Finding the shear strain between [1-100] and [11-20] at which ZnS (P3m1) reaches a set mean nearest-neighbour distance

The mean nearest-neighbour distance of ZnS (P3m1) should reach 2.3179 Å within 0.0005 Å. The shear strain between [1-100] and [11-20] is varied to find the point. Method: PET-MAD-S 1.6+D3(BJ), program: UPET. The choice is limited to 0, +2.25, +4.5 and +6.75 %. Runs at other settings are not possible.

The first run is at +4.5 %. It gives 2.3139 Å. The value lies below the target. A second run at 0 % should show the direction. It gives 2.3215 Å.

Drawing a straight line through the two latest runs points to about +2.1 %. So the next run is at +2.25 %, which gives 2.3178 Å. +2.25 % gives 2.3178 Å, which meets the target. Three runs were needed.